**Search for the biaxial strain in the (001) plane that gives KLaRu2O6 (P4/mmm) the wanted in-plane stress**

Using Quantum ESPRESSO 7.5 with PBEsol, a series of runs for KLaRu2O6 (P4/mmm) was made to locate the biaxial strain in the (001) plane that gives an in-plane stress of 4.5 GPa to within 0.9 GPa. At -3, -1.5, +1.5 and +3 %, and at no other setting, runs could be performed.

The first run, at -3 %, gives -10.0 GPa. Because more stretching needs more tensile stress, a result that is too low points to -1.5 % as the next setting. That run gives -4.3 GPa. A linear estimate from the last two points puts the target near +0.8 %, so the next run is at +1.5 %, the closest available setting. It yields 4.0 GPa. With this value inside the tolerance, the search is complete.